## Matching a prescribed shear modulus within crystals of space group P-43m

Among 16 crystals of space group P-43m, one with a shear modulus of 40.13 GPa within 0.90 GPa is sought. Candidates are calculated one after another using SevenNet-0 in SevenNet.

The mean nearest-neighbour distance of every candidate is known from earlier calculations and is given in the following table.

```
candidate,mean nearest-neighbour distance (Å)
TiSi3Ge4,2.4529
Ga4As3P,2.4365
In4Bi3As,2.8264
GePb4C3,2.4169
Zn4TeSe3,2.5217
Be4Te3O,1.9878
GaIn3As4,2.5822
Cu4ICl3,2.3962
Y4ZnP4O,2.2834
GaIn3P4,2.4780
Y4ZnAs4O,2.3340
Al3InP4,2.4146
Cd4SeS3,2.5932
NaLiZn3Te4,2.7266
TaSi3Ge4,2.4539
Zn3CdTe4,2.7083
```

In earlier work on crystals of space group P-43m, crystals with a larger mean nearest-neighbour distance were mostly found to have a lower shear modulus. The search uses this tendency to select candidates.

For the first candidate, Al3InP4, the calculation gives 33.09 GPa.

A result below the target calls for a crystal with a smaller mean nearest-neighbour distance. The next candidate, Y4ZnP4O (2.2834 Å), gives 39.89 GPa.

The result matches the target of 40.13 GPa within the tolerance, so this is the crystal that was looked for.